A target bulk modulus among crystals that contain titanium

PET-MAD-S 1.6+D3(BJ) calculations in UPET 0.3.1 are run on 11 crystals that contain titanium, one at a time, until one shows a bulk modulus of 263.72 GPa within 7.00 GPa. Each candidate's volume per atom is already available from earlier calculations, as shown here.

```
candidate   structure  volume per atom (Å³)
TiPt2Se4S2         Cm                  20.8
Hf2TiSnS8          Cm                  21.8
Rb4TiPtH12      P-3m1                  15.3
TiSi4GeN8       F-43m                   8.9
PbTiO3           P4mm                  12.6
ZrTiCl8            P2                  26.1
TiSnF8           Cmmm                  12.5
TiS3           P2_1/m                  18.4
TiSi4C5           R3m                  10.8
TiMo3Se2S6         Cm                  18.7
TiAsCl           P3m1                  20.6
```

In earlier results on crystals that contain titanium, the bulk modulus was mostly lower for those with a larger volume per atom. This trend guides the choice.

For TiS3, the first candidate, the calculated bulk modulus is 41.29 GPa.

This is too low, so the next candidate has a smaller volume per atom: TiSi4GeN8, at 8.9 Å³. It gives 268.02 GPa.

The result meets the target, so this crystal ends the search.